Searching among crystals that contain ruthenium for a target Fermi velocity

This section identifies a crystal among 12 crystals that contain ruthenium whose Fermi velocity equals 2.6 ×10⁵ m/s within 0.1 ×10⁵ m/s. Each candidate is calculated in turn with RPBE in SIESTA.

The following table collects the mean nearest-neighbour distance of each candidate as obtained in earlier calculations.

<table>
<tr><th>candidate</th><th>mean nearest-neighbour distance (Å)</th></tr>
<tr><td>CoIrRuW (Pmmm)</td><td>2.68</td></tr>
<tr><td>TiRu (CsCl type)</td><td>2.69</td></tr>
<tr><td>NiRu (R-3m)</td><td>2.61</td></tr>
<tr><td>TiTaPtRu (Pmmm)</td><td>2.76</td></tr>
<tr><td>TaRhRu2 (P4/mmm)</td><td>2.76</td></tr>
<tr><td>NbCoIrRu (Pmmm)</td><td>2.71</td></tr>
<tr><td>NiPtRu2 (P4/mmm)</td><td>2.67</td></tr>
<tr><td>RuMo (R-3m)</td><td>2.77</td></tr>
<tr><td>AlCuIrRu (P4mm)</td><td>2.58</td></tr>
<tr><td>TaRu (P4/mmm)</td><td>2.77</td></tr>
<tr><td>CuPtIrRu (P4mm)</td><td>2.68</td></tr>
<tr><td>TaCoIrRu (Pmmm)</td><td>2.71</td></tr>
</table>

For crystals that contain ruthenium, a larger mean nearest-neighbour distance mostly goes with a higher Fermi velocity in earlier results. We use this trend to choose the next candidate. Our first calculation, for TaCoIrRu, gives 3.7 ×10⁵ m/s. To bring the value down, we move to NiPtRu2, which has a smaller mean nearest-neighbour distance (2.67 Å). Its result is 2.8 ×10⁵ m/s. This is too high, so we turn to a crystal with a smaller mean nearest-neighbour distance: NiRu, with a mean nearest-neighbour distance of 2.61 Å, gives 3.4 ×10⁵ m/s. The rule of thumb fails for NiRu, whose result lies further from the target. The mean nearest-neighbour distance alone thus does not determine the result, and we continue. A smaller mean nearest-neighbour distance should lower the result, so we calculate AlCuIrRu, with 2.58 Å, and find 2.5 ×10⁵ m/s. This crystal fulfils the criterion, which concludes the search.